We look for the share of In replaced by Ga that brings the mean nearest-neighbour distance of MgZn2In2O6 (R3m) to 1.935 Å, to within 0.001 Å, with LDA calculations run in SIESTA. Calculations are limited to the settings 0, 25, 50, 75 and 100 %.

The run at 0 % comes first and returns 1.989 Å. The first run used an end setting of the range and its result was too high, so only settings on one side remain. The next is 50 %, which gives 1.950 Å. A linear estimate based on the last two runs gives about 69 %. The closest setting available is 75 %, with 1.938 Å. The target is still not reached after a step in the right direction, so the next run is at 100 %: 1.935 Å. That meets the target 1.935 Å within the tolerance. Search complete after four runs.